Screening films with (11-20) faces by surface energy

Among 8 films with (11-20) faces, I search for a surface energy of 0.366 J/m² within 0.030 J/m², using PET-OMat-S in UPET for one candidate after another.

I list below the mean nearest-neighbour distance of each candidate, as known from earlier calculations.

| candidate | crystal structure | film | mean nearest-neighbour distance (Å) |
|---|---|---|---|
| Ca3SeS2(11-20) | P-6m2 | 10.0 Å | 2.758 |
| Cd3TeSe2(11-20) | P3m1 | 4.4 Å | 2.643 |
| NiCu(11-20) | R-3m | 7.4 Å | 2.423 |
| GaAlAs2(11-20) | R3m | 12.0 Å | 2.467 |
| Na3I2Br(11-20) | P-6m2 | 6.5 Å | 2.987 |
| Al2GaCu2(11-20) | P3m1 | 6.2 Å | 2.497 |
| In2SbP(11-20) | R3m | 8.8 Å | 2.641 |
| CaSiGe(11-20) | R3m | 9.8 Å | 2.610 |

For films with (11-20) faces, a larger mean nearest-neighbour distance has mostly gone with a lower surface energy in earlier results, and this guided my choice. My first calculation is for Cd3TeSe2(11-20) and gives 0.178 J/m². Too low, so next comes CaSiGe(11-20) with a smaller mean nearest-neighbour distance of 2.610 Å, giving 0.861 J/m². To bring the value down, I pick In2SbP(11-20), with a larger mean nearest-neighbour distance (2.641 Å), and get 0.349 J/m². With this result, the search is complete. This is the crystal I was after.